Finding a crystal with a given density of states near the Fermi level among crystals that contain aluminium

This section identifies which of 11 crystals that contain aluminium has a density of states near the Fermi level of 0.445 states/eV per atom, within 0.010 states/eV per atom. We calculated candidates one by one with PBE+D4 in CP2K. Earlier calculations provide the mean nearest-neighbour distance for all candidates. The table lists them.

```
candidate    structure  mean nearest-neighbour distance (Å)
Al4Ag           I4/mmm                                 2.81
Al3AsN2           Imm2                                 1.99
CaAl2      cubic Laves                                 2.97
CaLiAlAs2         Pmmm                                 2.65
CaAlAgAs2         Pmmm                                 2.69
AlAu2         P6_3/mmc                                 2.66
LiAl             Fd-3m                                 2.72
Al2Cu           I4/mcm                                 2.50
Al2B2AsN3          R3m                                 1.75
Al2CuAg           Pmm2                                 2.65
Al2BSb2As         P3m1                                 2.43
```

Earlier results for crystals that contain aluminium show that those with a larger mean nearest-neighbour distance mostly have a higher density of states near the Fermi level. We used this to guide the choice.

1. For Al4Ag, the first candidate, the density of states near the Fermi level is 0.322 states/eV per atom.
2. The result falls short of the target. CaAl2, with its larger mean nearest-neighbour distance of 2.97 Å, gives 0.447 states/eV per atom.

The result is within the tolerance, so the search ends with this crystal after two runs.